The task is to find a band gap of 0.927 eV, within 0.040 eV, among 11 crystals that contain lead. Candidates are calculated one at a time using rev-vdW-DF2 in CP2K 2026.2. The crystal structures had been relaxed with PBE before these calculations. The following table gives the known mean atomic mass for all candidates.

| candidate | mean atomic mass (u) |
|---|---|
| Zn3CdHgPbSe6 (Cm) | 99 |
| ScTaPb2O6 (Amm2) | 74 |
| Sr2Hf2Pb2Bi (Cc) | 165 |
| K2PbAs2 (Ibam) | 87 |
| YScPb (I4/mmm) | 114 |
| Pb4Te2SeS (Pmm2) | 149 |
| Ge2SnPb2C (P3m1) | 115 |
| GePbCO6 (P2) | 43 |
| Zn3Cd2PbSe6 (Cm) | 92 |
| Ge3PbTe2SeS (Pmm2) | 99 |
| SnPb6Se7 (I4/mmm) | 137 |

The choice is guided by earlier results for crystals that contain lead: where the mean atomic mass is higher, the band gap is mostly smaller.

We begin with YScPb, which gives 0.000 eV. Since the value is below the target, we turn to ScTaPb2O6, with a lower mean atomic mass of 74 u. It returns 2.862 eV. Since the value is above the target, we turn to Zn3CdHgPbSe6, with a higher mean atomic mass of 99 u. It returns 0.930 eV. This crystal falls within the tolerance and is therefore the match. The search took three runs.